**Target band gap in films that contain scandium**

We look for a band gap of 0.776 eV, within 0.080 eV, among 10 films that contain scandium. Each candidate gets its own PBE calculation in VASP 6.6.1. For each candidate, the mean nearest-neighbour distance is known from earlier calculations. The table shows these values.

| candidate | crystal structure | film | mean nearest-neighbour distance (Å) |
|---|---|---|---|
| ScGaIn2O6(11-20) | P-6m2 | 5.1 Å | 1.9774 |
| Sc5InN6(010) | Cmmm | 6.8 Å | 2.2163 |
| Sc2Pt3Si2(010) | Pbam | 4.4 Å | 2.5350 |
| ScRu(110) | CsCl type | 13.6 Å | 2.7501 |
| ScCuP2(100) | P4/nmm | 5.4 Å | 2.4449 |
| Mg2Sc4Al3(11-20) | – | 7 Å, Mg at the surface | 2.9009 |
| ScTaO4(100) | Cmmm | 10.1 Å | 1.9496 |
| Sc3InN4(010) | P2_1/m | 8.1 Å | 2.1397 |
| Y2ScNbO7(010) | Cm | 4.8 Å | 1.9503 |
| CuScO2(11-20) | P6_3/mmc | 4.9 Å | 1.8939 |

Among films that contain scandium, those with a larger mean nearest-neighbour distance mostly have a smaller band gap. We use this trend to choose the next candidate.

The first candidate is ScGaIn2O6(11-20). Its band gap comes out at 1.545 eV. Since the result is too high, the next choice is Sc5InN6(010), with a larger mean nearest-neighbour distance of 2.2163 Å. The calculation gives 0.823 eV. Its result meets the target of 0.776 eV. This crystal is the answer.